A target electronic permittivity among crystals of two elements

We're looking through 12 crystals of two elements for an electronic permittivity of 5.509, with a tolerance of 0.100. The electronic permittivity of each candidate is calculated with PBE+D3(BJ) in the unnamed plane-wave code as we go.

From earlier calculations we already know the band gap of each candidate:

| candidate | structure | band gap (eV) |
|---|---|---|
| BiF5 | I4/m | 2.08 |
| MgCl2 | R-3m | 5.56 |
| Al2O3 | R-3 | 5.87 |
| CdCl2 | CdI2 type | 3.55 |
| SbBr3 | C2/m | 2.19 |
| SiSe2 | Ibam | 1.48 |
| GaS | P6_3mc | 1.54 |
| TiF4 | I4/mmm | 3.06 |
| BiBr3 | P2_1/c | 2.69 |
| TiCl4 | C2/c | 2.36 |
| NbCl5 | P2_1/c | 2.11 |
| SnF4 | I4/mmm | 3.22 |

So for crystals of two elements, earlier results say the band gap and the electronic permittivity mostly move in opposite directions. A larger band gap tends to mean a lower electronic permittivity, and we pick on that basis.

First up is TiF4, at 2.856.

Below the target. Next is SiSe2, whose band gap is smaller at 1.48 eV, giving 5.577.

That matches 5.509, so the search ends here after two runs.